The aim here is to find the pressure that gives TiGeO3 (Amm2) a minimum direct gap of 2.395 eV, within 0.005 eV. All runs use PBE, in GPAW 26.7.0. Runs are available only at 0, 4, 8 and 16 GPa.

The first run, at 16 GPa, gives 2.470 eV. Too high a result at the end of the range leaves only one direction open. The first run gave such a result. The next run therefore uses 4 GPa. It yields 2.381 eV. The runs at 4 GPa and 16 GPa lie on either side of the target. The next one is at 8 GPa, between them. The result is 2.407 eV. The best available setting is 8 GPa, with 2.407 eV. It is not within the tolerance of the target, 2.395 eV. The target falls between the results of the neighbouring settings 4 GPa and 8 GPa. Interpolating linearly between them gives about 6.2 GPa.